### LiInO2 (I4_1/amd): reaching a set volume per atom by adjusting biaxial strain in the (100) plane

The question for LiInO2 (I4_1/amd) is at which biaxial strain in the (100) plane its volume per atom reaches 11.1 Å³, within 0.1 Å³. I am answering it with PBEsol calculations in SIESTA 5.4.2. My runs are restricted to 0, +1.2, +2.4 and +3.6 %.

My first calculation was at +2.4 %. The result is 11.4 Å³.

The value so far was too high. Since stretching a crystal usually gives it more volume, I moved to +1.2 %, on the side this points to, and obtained 11.3 Å³.

The change was in the right direction but too small. At 0 %, further along, the result is 11.1 Å³.

This is within the tolerance, so I stopped the search after three runs.